**Search over share of Ti replaced by Zr for a prescribed Poisson's ratio in TiB2 (P6/mmm)**

Calculations with PET-OMAD-S in UPET were used to find the share of Ti replaced by Zr that brings the Poisson's ratio of TiB2 (P6/mmm) to 0.1453 within 0.0020. Within this data set, the setting takes the values 0, 33.3, 66.7 and 100 % only.

The search starts at 100 %, with a result of 0.1508.

A value that is too high at the very end of the range leaves only the settings on one side to be tried, and the search accordingly moved to 66.7 %, where the result was 0.1451.

The deviation from the target of 0.1453 is within the tolerance, and the search ends after two runs.

The setting that would give exactly 0.1453, interpolated between the runs, is about 67.9 %.